Question: which of 11 crystals of space group R-3c has a band gap of 8.2 eV, within 0.1 eV? The band gap is calculated with HSE06 in VASP 6.6.1, one candidate at a time. Earlier calculations give the mean nearest-neighbour distance of each candidate:

| candidate | mean nearest-neighbour distance (Å) |
|---|---|
| LaAlSe3 | 2.62 |
| Al2O3 | 1.85 |
| In2O3 | 2.13 |
| LaAlS3 | 2.48 |
| TlPbBr3 | 3.07 |
| SrZrO3 | 2.18 |
| AlBiO3 | 2.00 |
| Ga2O3 | 1.93 |
| SrSnO3 | 2.15 |
| ScAlO3 | 1.91 |
| TaAgO3 | 2.08 |

For crystals of space group R-3c, earlier results suggest that the band gap is mostly smaller where the mean nearest-neighbour distance is larger, so the choice follows the mean nearest-neighbour distance.

Starting with In2O3, the calculated band gap is 2.8 eV. The result is too low. Next comes ScAlO3, whose mean nearest-neighbour distance is smaller (1.91 Å). It gives 5.8 eV. Since the result falls short of the target, the next candidate is chosen with a smaller mean nearest-neighbour distance. This is Al2O3, with a mean nearest-neighbour distance of 1.85 Å, and its calculation yields 8.2 eV. This crystal is the one the search was looking for.